From a set of 13 crystals that contain aluminium, a crystal with a band gap of 1.2 eV is sought, with a tolerance of 0.1 eV. The band gap is computed for one candidate at a time using revPBE in FLEUR MaX-R8.1. The atomic positions and cell parameters were fixed at the result of a preceding relaxation with PBE.

The mean atomic mass is already known for each candidate and is listed in the following table.

```
candidate   structure  mean atomic mass (u)
Mg2TaAlO6       Fm-3m                    35
AlGaAsN           R3m                    46
GaAlN2            R3m                    31
Sr2TaAlO6      P4/mmm                    48
NaAlO2           R-3m                    20
SrMgTaAlO6      F-43m                    42
AlGaIn2O6          R3                    42
Al2CdSe4       spinel                    69
AlIn3Sb3As         Pm                   101
Al4Co2NiPt     P4/mmm                    60
AlGa4N5         I-4m2                    38
Al4CoNi2Pt       P4mm                    60
ScAl2InN4          Pm                    34
```

Previous calculations on crystals that contain aluminium show a tendency for the band gap to be smaller when the mean atomic mass is higher. This tendency informs the choice of the next candidate.

The search begins with AlGa4N5. Its band gap is calculated to be 2.0 eV. As the result is too high, a candidate with a higher mean atomic mass is taken next. For Sr2TaAlO6 (48 u), the calculation gives 1.2 eV. This crystal is therefore the one sought, and the search ends after two runs.